Protocol: the biaxial strain in the (001) plane needed for a target mean nearest-neighbour distance of Al2In4As3P3 (Pmm2)

I want to find the biaxial strain in the (001) plane at which Al2In4As3P3 (Pmm2) has a mean nearest-neighbour distance of 2.474 Å, within 0.001 Å. For this, I run PBEsol calculations in VASP 6.6.1. I can run the calculations only at the following settings: -3, -2, -1 and 0 %.

At 0 %, the first calculation yields 2.497 Å. The result so far is too high. Since stretching a crystal usually moves its atoms apart, I move to -1 %, which gives 2.489 Å. The linear estimate from the last two runs is about -2.9 %. The closest setting is -3 %. It gives 2.474 Å. This is within the tolerance, so I stop here.